Among 11 crystals with the zinc-blende structure, we look for one with a maximum zone-centre phonon frequency without LO shift of 374 cm⁻¹ within 20 cm⁻¹, calculating the maximum zone-centre phonon frequency without LO shift with LAK in VASP 6.6.1 for one candidate at a time.

The table below collects the mean nearest-neighbour distance of every candidate from earlier calculations.

| candidate | mean nearest-neighbour distance (Å) |
|---|---|
| GaAs | 2.49 |
| BAs | 2.09 |
| AlAs | 2.48 |
| InSb | 2.90 |
| TaC | 2.10 |
| AlSb | 2.71 |
| GaSb | 2.71 |
| SiC | 1.89 |
| SiGe | 2.43 |
| SnC | 2.21 |
| InN | 2.19 |

The choice follows a trend from earlier results for crystals with the zinc-blende structure: where the mean nearest-neighbour distance is larger, the maximum zone-centre phonon frequency without LO shift is mostly lower.

Our first calculation, for TaC, gives a maximum zone-centre phonon frequency without LO shift of 615 cm⁻¹. Since the result is too high, the next candidate has a larger mean nearest-neighbour distance. We choose AlAs (2.48 Å) and obtain 363 cm⁻¹. This gives 363 cm⁻¹ for AlAs, close enough to 374 cm⁻¹, and two runs complete the search.